This search targets a minimum direct gap of 1.154 eV (within 0.020 eV) for PtS2 (single layer) by varying the biaxial strain in its plane. All runs use GFN1-xTB in tblite 0.8.0. Only the settings 0, +1.2, +2.4 and +4.8 % could be computed, so the answer has to be chosen from among them.

I begin at +1.2 %, where I find 1.475 eV.

Since the result is too high and one run does not indicate the direction, I add a run at +4.8 %, which gives 1.153 eV.

This is close enough to 1.154 eV to meet the tolerance, and I stopped there.